The aim is to find the strain along [0001] under uniaxial stress at which the minimum direct gap of Zn2SeS (P3m1) comes to 1.28 eV, within 0.01 eV. Calculations with LDA in GPAW 26.7.0 are used for this. Before these calculations, the structures were relaxed with PBEsol, which is not the method used here. Runs can be carried out at the following settings only: -1, -0.5, 0, +0.5 and +1 %.

The first run, at 0 %, gives 1.26 eV.

The value is too low, but a single run does not indicate the direction. A second run at -1 % gives 1.31 eV.

From a straight line through the last two points, about -0.40 % is expected to meet the target. The nearest setting is -0.5 %, and it gives 1.28 eV.

Since this is within the tolerance, the search is closed, having taken three runs in total.